The question here is which of 12 crystals of space group I-42d reaches a density of 7.764 g/cm³, give or take 0.200 g/cm³. We calculated the density one candidate at a time, using r2SCAN+D3(BJ) in the unnamed code. Here is the mean atomic mass of each candidate, which is known before the search starts.

| candidate | mean atomic mass (u) |
|---|---|
| CdSnP2 | 73 |
| Hf2AlPt2Sb | 149 |
| GaCuTe2 | 97 |
| BeSnP2 | 47 |
| ZnSnAs2 | 83 |
| AlCuTe2 | 86 |
| Sc2GeTe | 73 |
| AgGaS2 | 60 |
| InAgSe2 | 95 |
| SiS2 | 31 |
| Lu2GeTe | 138 |
| CuBSe2 | 58 |

Previous results for crystals of space group I-42d suggest that the mean atomic mass and the density tend to rise together: a higher mean atomic mass mostly means a higher density. We let this guide our choice.

First we calculated Hf2AlPt2Sb: 12.245 g/cm³. The value is above the target, so we picked AlCuTe2, which has a lower mean atomic mass (86 u). Its result is 5.332 g/cm³. A linear estimate based on the last two results gives a mean atomic mass of about 108 u. Of the remaining crystals, GaCuTe2 is closest at 97 u, and its result is 6.010 g/cm³. Following a straight line through the last two points, the target should be at a mean atomic mass of roughly 125 u. Lu2GeTe (138 u) is the closest remaining candidate, and it gives 6.532 g/cm³. In the end the search came up empty. To hit 7.764 g/cm³, we would need a crystal whose mean atomic mass is between 138 u and 149 u, going by the trend in our results and the rule we followed. There is no untried candidate in that range, so we stopped after four runs. The closest value we saw was 6.532 g/cm³, for Lu2GeTe.